### Which biaxial strain in the (0001) plane gives SiGe (P3m1) the volume per atom we want

At what biaxial strain in the (0001) plane does SiGe (P3m1) reach a volume per atom of 23.6 Å³, to within 0.1 Å³? I run GFN1-xTB calculations in tblite to answer that. The available runs cover -0.8, 0, +0.8 and +1.6 %, with nothing in between.

At 0 %, the first run comes out at 23.1 Å³. So far the value comes out too low. I choose +1.6 % next because stretching a crystal usually gives it more volume, and it gives 23.6 Å³. This lies within the tolerance, so I stop the search.